Searching among crystals that contain indium for a chosen Debye temperature

Among 14 crystals that contain indium, the task is to identify a crystal whose Debye temperature equals 799.56 K within 20.00 K. Each candidate in turn is calculated with r2SCAN in VASP. Earlier calculations provide the volume per atom of each candidate, and the table below summarises them.

\begin{tabular}{lr}
\hline
candidate & volume per atom (Å³) \\
\hline
InNiSn (half-Heusler) & 19.562 \\
InAgTeSe (I2\_12\_12\_1) & 30.968 \\
AlInSbAs (P3m1) & 28.750 \\
Sc3InN4 (C2/m) & 11.778 \\
In4AsP3 (I-42m) & 26.396 \\
ScInN2 (P4/mmm) & 12.121 \\
Sc4AlInN6 (C2/m) & 11.166 \\
YSc2InN4 (P2/m) & 12.582 \\
AgInTe2 (R-3m) & 27.219 \\
AlIn4As5 (I-4m2) & 27.253 \\
AlIn2N3 (I-4m2) & 13.692 \\
GaIn5N6 (P31m) & 14.851 \\
AlInAsP (Pmm2) & 24.151 \\
In4PN3 (P-43m) & 17.869 \\
\hline
\end{tabular}

Earlier results for crystals that contain indium indicate that a larger volume per atom mostly goes together with a lower Debye temperature. The choice of candidates was based on this.

The search begins with GaIn5N6, for which the calculation gives 415.13 K. The value falls short of the target, and the search therefore moves to a smaller volume per atom. For Sc4AlInN6, with a volume per atom of 11.166 Å³, the result is 801.41 K. The result agrees with the target of 799.56 K within the tolerance, and the search among the crystals ends here.